# Search over biaxial strain in the (0001) plane for a target minimum direct gap in WS2 (P6_3/mmc)

Goal: find the biaxial strain in the (0001) plane at which WS2 (P6_3/mmc) has a minimum direct gap of 1.710 eV within 0.010 eV, using rev-vdW-DF2 calculations in VASP. Runs are possible only at -0.75, 0, +0.75 and +1.5 %.

The search begins at 0 %, with a result of 1.803 eV.

With the value above target and no direction yet known, a run at +1.5 % follows and yields 1.612 eV.

Drawing a straight line through the last two points puts the target near +0.73 %, so +0.75 % comes next and gives 1.704 eV.

This falls within the tolerance, so the search for 1.710 eV ends with three runs.